### Finding the biaxial strain in the (0001) plane that gives ZnSiN2 (R3m) its wanted volume per atom

This search asks at which biaxial strain in the (0001) plane ZnSiN2 (R3m) reaches a volume per atom of 9.759 Å³, within 0.030 Å³. GPAW 26.7.0 with PBEsol supplies the values. Only the settings -4.5, -3, -1.5 and 0 % are available for a run, and the search stays within them.

The search begins at 0 %, which gives 10.467 Å³. So far the value is too high. We know that stretching a crystal usually gives it more volume. This points to -1.5 % as the next setting, and it yields 10.236 Å³.

The last two runs, joined by a straight line, point to about -4.6 %. At -4.5 %, the nearest available setting, we find 9.779 Å³. The search ends here, since the result matches 9.759 Å³ within the tolerance.